At which share of Zn replaced by Cd does the volume per atom of ZnS (zinc blende) reach 22.0 Å³, within 0.3 Å³? We answer this with calculations using Stillinger-Weber in LAMMPS. For this question, the set of allowed settings is fixed: 0, 25, 50, 75 and 100 %.

At 75 %, the first run gives 23.5 Å³. This is too high. One run does not show which direction to go, so a second run is made at 25 %. It gives 21.1 Å³.

The linear estimate from the last two runs is about 44 %. At 50 %, the nearest available setting, the result is 22.2 Å³. The result meets the target of 22.0 Å³ within the tolerance. The search stops here.